Here we have 11 crystals that contain lithium, and we want the one whose effective hole mass is 0.706 mₑ, give or take 0.030 mₑ. The effective hole mass of each candidate gets calculated with LDA (VWN) in FLEUR MaX-R8.1, one after the other. One thing to keep in mind is that the structures were relaxed beforehand with a different method, PBEsol.

We can write down the minimum direct gap for each candidate, since earlier calculations already give it:

| candidate | minimum direct gap (eV) |
|---|---|
| Li5BrCl4 (I4/mmm) | 5.8 |
| Cs2LiBiBr6 (Fm-3m) | 3.1 |
| BaLiAs (P-6m2) | 0.5 |
| LiInC (P6_3/mmc) | 0.4 |
| Li3Bi (Fm-3m) | 1.1 |
| LiZnP (half-Heusler) | 1.5 |
| NaLiSe (P4/nmm) | 2.3 |
| CaLiH3 (cubic perovskite) | 2.1 |
| CsLiSe (P4/nmm) | 2.3 |
| LiBeP (P4/nmm) | 1.5 |
| Li6SeS2 (I4/mmm) | 3.3 |

Earlier results for crystals that contain lithium show that those with a larger minimum direct gap mostly have a larger effective hole mass, so we use that to choose. We start with CaLiH3, whose effective hole mass comes out as 0.238 mₑ. Below the target. Next is Li6SeS2, whose minimum direct gap is larger at 3.3 eV, giving 0.689 mₑ. This is the crystal that meets 0.706 mₑ, and we stop.